This search asks at which pressure BaO (NiAs type) reaches a change in volume per atom of -7.57 %, within 0.40 %. VASP with LDA supplies the values. Only the settings 4, 8, 12 and 16 GPa are available for a run, and the search stays within them.

Starting at 16 GPa, we find -13.04 %. The search starts at the end of the available range, but the value there is too low. As a result, every remaining candidate lies on one side, and 12 GPa comes next. It yields -10.56 %. Drawing a straight line through the last two results, we expect the target at about 7.2 GPa. The closest setting we can use is 8 GPa, which yields -7.68 %. With this value inside the tolerance, no further run is needed.